Screening germanium-doped crystals for a chosen substitution energy

The task is to find, among 8 germanium-doped crystals, a crystal with a substitution energy of 2.0 eV, give or take 0.1 eV. We compute the candidates one by one with LDA in Quantum ESPRESSO. Here is the change in volume per atom of each candidate, taken from earlier calculations.

\begin{tabular}{lrrr}
\hline
candidate & crystal structure & defect & change in volume (\%) \\
\hline
TaNbP2 & Imm2 & Ge-doped, +0.5\% biaxial strain in the (010) plane, cell of 36 atoms & 0.48 \\
GaIn5P6 & Pm & Ge-doped, cell of 24 atoms & -0.81 \\
GaAlN2 & P3m1 & Ge-doped, cell of 36 atoms & 1.11 \\
Sc2AlInO6 & R3 & Ge-doped, cell of 40 atoms & 1.08 \\
GaIn5As3P3 & P3m1 & Ge-doped, cell of 48 atoms & -0.47 \\
Al4Ga2As5P & P3m1 & Ge-doped, cell of 36 atoms & 0.14 \\
NbCrAlC & P6\_3mc & Ge-doped, cell of 32 atoms & 3.87 \\
Al2AsP & P-4m2 & Ge-doped, cell of 32 atoms & 0.23 \\
\hline
\end{tabular}

In germanium-doped crystals, a higher substitution energy mostly goes with a larger change in volume per atom, according to earlier results. This guides the search.

First candidate: Ge-doped Al4Ga2As5P, with 1.8 eV. Below target. Ge-doped Al2AsP has a larger change in volume per atom, 0.23 %, and gives 1.9 eV. This crystal is the one we were looking for.